**Screening crystals of four elements by effective electron mass**

We search 9 crystals of four elements for one with an effective electron mass of 2.12 mₑ, within 0.04 mₑ. One candidate at a time is calculated with r2SCAN+D3(BJ) in the unnamed plane-wave code. All structures had first been relaxed with r2SCAN. The properties were then calculated with another method.

Earlier calculations give the minimum direct gap of each candidate, as listed below.

| candidate | minimum direct gap (eV) |
|---|---|
| ZrHfTi2O8 (C2/m) | 2.78 |
| GaAgSiSe4 (I-4) | 2.35 |
| ZrHfGe2O8 (C2/m) | 2.67 |
| Sc3AlGa2N6 (Cm) | 2.63 |
| Sc2TaNbO8 (P2) | 4.19 |
| La3Ti2N3O4 (I-4m2) | 1.39 |
| AlIn3AsP3 (Cm) | 1.39 |
| GaCuSiSe4 (I-4) | 1.88 |
| AlGa3P2N2 (Cm) | 0.83 |

Earlier results for crystals of four elements show that those with a larger minimum direct gap mostly have a larger effective electron mass. This rule guides the choice of the next candidate.

The first candidate is Sc3AlGa2N6. Its effective electron mass comes out as 0.35 mₑ. The value is short of the target, so a crystal with a larger minimum direct gap comes next. For ZrHfTi2O8, with 2.78 eV, the result is 1.27 mₑ. The result is below the target. The next choice is a crystal with a larger minimum direct gap: Sc2TaNbO8, at 4.19 eV. It gives 2.11 mₑ. This crystal meets the target of 2.12 mₑ within the tolerance. The search ends here, after three runs.